We look for a minimum direct gap of 2.075 eV, within 0.100 eV, among 9 crystals that contain germanium. One crystal is calculated at a time. The method is RPBE, and the program is GPAW. Before these calculations, all structures had been relaxed with PBEsol. The mean atomic masses of all candidates are known in advance. They are shown below.

| candidate | mean atomic mass (u) |
|---|---|
| SiGe5N8 (R-3m) | 35.95 |
| GePbSeS (Pmn2_1) | 97.72 |
| Mg4SiGeO8 (P3m1) | 23.28 |
| Nb2GeO6 (R3) | 39.38 |
| Li2GeO3 (Cmc2_1) | 22.42 |
| Si5GeN8 (I-4) | 23.22 |
| GeO2 (I4_1/amd) | 34.88 |
| Si4GeC5 (P3m1) | 24.50 |
| SiGeSn4O8 (P3m1) | 50.25 |

Candidates are chosen with one trend in mind. In earlier results for crystals that contain germanium, those with a higher mean atomic mass mostly show a smaller minimum direct gap.

The first candidate is SiGeSn4O8. Its minimum direct gap comes out as 1.409 eV. This lies below the target. Next is SiGe5N8, whose mean atomic mass is lower, at 35.95 u. Its result is 2.317 eV. A linear estimate from the last two results points to a mean atomic mass near 39.76 u. The closest remaining candidate is Nb2GeO6 (39.38 u). Its result is 2.089 eV. The search is complete after three runs. This crystal meets the target.